Using VASP 6.6.1 with PBE, I went through 10 crystals of space group C2/m one at a time to find one with an effective hole mass of 0.44 mₑ, within 0.10 mₑ.

We already have the minimum direct gap for all candidates from earlier calculations:

| candidate | minimum direct gap (eV) |
|---|---|
| Na4CuAuP2 | 0.567 |
| Sr4NbAlO8 | 2.619 |
| Y4AlN5 | 1.061 |
| Sc2Si2O7 | 4.460 |
| Ca4AsPI2 | 1.668 |
| Li2AgH3 | 1.005 |
| ZrHfGe2O8 | 1.399 |
| SnPbO3 | 1.597 |
| ZnTl2SiS4 | 1.229 |
| NaSc2AgO4 | 2.751 |

Earlier results for crystals of space group C2/m show that those with a larger minimum direct gap mostly have a larger effective hole mass as well. That guides which candidate to try.

Candidate 1 is Sr4NbAlO8, with an effective hole mass of 2.89 mₑ. That's too high, so next is a crystal with a smaller minimum direct gap: Na4CuAuP2, at 0.567 eV. It gives 0.47 mₑ. This crystal fits the target of 0.44 mₑ. The search ends here.